**Finding the biaxial strain in the (001) plane that gives Ga5As4P (I-4) a chosen density**

Using GFN1-xTB in tblite 0.8.0, we look for the biaxial strain in the (001) plane that brings the density of Ga5As4P (I-4) to 4.80 g/cm³, within 0.01 g/cm³. Here the calculation accepts only a few settings, namely -1.5, -0.75, 0, +0.75 and +1.5 %.

A first calculation at 0 % gives 4.76 g/cm³. The last value is too low, and stretching a crystal usually lowers its density. So we step to -1.5 %, where the calculation returns 4.84 g/cm³. A straight line through the last two runs reaches the target at about -0.75 %. The nearest available setting is -0.75 %, which gives 4.80 g/cm³. We are now within the tolerance, so no further run is needed. The search takes three runs in total.